### Biaxial strain in the (001) plane as a means of setting the minimum direct gap of YSc2InN4 (P4/mmm)

For YSc2InN4 (P4/mmm), the question is which biaxial strain in the (001) plane brings the minimum direct gap to 1.28 eV, within 0.02 eV. This is answered by calculations with HSE06 in VASP 6.6.1. Relaxation of the crystal structures had been carried out earlier, with r2SCAN. Runs are limited to -1, 0, +1 and +2 %, and no intermediate settings are available.

We begin at 0 %, which gives 1.42 eV.

This is too high, and a single run does not show which way to go, so a second run is made at +2 %. It gives 1.13 eV.

A straight line through the last two runs reaches the target at about +1.0 %. The nearest available setting is +1 %, which gives 1.27 eV.

This agrees with the target of 1.28 eV within the tolerance, and the search ends after three runs.